The mean nearest-neighbour distance of Ti3Ga (P6_3/mmc) is to be brought to 2.748 Å (tolerance 0.001 Å) by varying the thickness of a film with (0001) faces. Each run uses PET-OMAD-S in UPET 0.3.1. Runs can be set up at 6.9, 11.5, 16.1 and 20.7 Å. Intermediate settings are not possible.

Initial setting 16.1 Å. Result: 2.745 Å.
The value is below the target, and the direction is not yet known. Second run at 6.9 Å gives 2.738 Å.
That step went the wrong way. At 20.7 Å the result is 2.749 Å.
The target was 2.748 Å, and this result is within tolerance. Done.